# Which of the crystals that contain nickel has the wanted Young's modulus?

Out of 10 crystals that contain nickel, we wanted the one whose Young's modulus is 103.8 GPa, give or take 6.0 GPa. Each candidate was calculated in turn with rigid-ion Morse, using LAMMPS. Here is the volume per atom of each candidate, taken from earlier calculations:

\begin{tabular}{lrr}
\hline
candidate & structure & volume per atom (Å³) \\
\hline
Mg4ZnNi3O8 & P-6m2 & 11.1 \\
MgNiO2 & P-3m1 & 9.4 \\
Ca6Ti2CoNiO12 & R32 & 12.2 \\
Ti2Mn3NiO8 & R-3m & 11.4 \\
MgTi2NiO6 & R3 & 10.5 \\
CoNi5O6 & P-3m1 & 9.2 \\
Mn2NiO3 & P-3m1 & 10.3 \\
Zn5NiO6 & P3m1 & 11.7 \\
MgCr4NiO8 & F-43m & 10.5 \\
Mg2NiO3 & Immm & 9.4 \\
\hline
\end{tabular}

The choice is guided by earlier results for crystals that contain nickel: in those, a larger volume per atom mostly came with a lower Young's modulus. Starting with MgCr4NiO8, the calculated Young's modulus is 194.9 GPa. The result is above the target. I therefore moved to a crystal with a larger volume per atom, namely Zn5NiO6 (11.7 Å³), which gives 104.8 GPa. This is close enough to the target of 103.8 GPa, so the search ends here, after two runs.